The task: find the share of Se replaced by Te at which Cd4Se3S (Pmm2) has a maximum zone-centre vibration frequency of 253.48 cm⁻¹, to within 0.30 cm⁻¹. We compute with PET-OMat-S+D3(BJ) in UPET 0.3.1. Only 0, 33.3, 66.7 and 100 % are available as settings for the runs.

The first run, at 33.3 %, gives 260.51 cm⁻¹. That is too high, and one run does not show which way to go, so we try 0 %. It gives 264.95 cm⁻¹.

The linear estimate from the last two runs points to about 86 %. We run at 100 %, the closest available setting, and obtain 253.30 cm⁻¹. The result meets the target 253.48 cm⁻¹ within the tolerance, and we stop here after three runs.